## A wanted volume per atom for Sn (diamond) by adjusting the strain along [001] under uniaxial stress

Calculations with PET-OMat-S in UPET are used to find the strain along [001] under uniaxial stress at which the volume per atom of Sn (diamond) equals 36.825 Å³ within 0.010 Å³. Runs are restricted to -0.8, 0, +0.8 and +1.6 %, and the search is confined to these settings.

Starting at −0.8 %, the result is 36.747 Å³. It is known that stretching a crystal usually gives it more volume. Because the current value is too low, the next run used 0 % and obtained 36.821 Å³. That result is within the tolerance, and the search stops after two runs.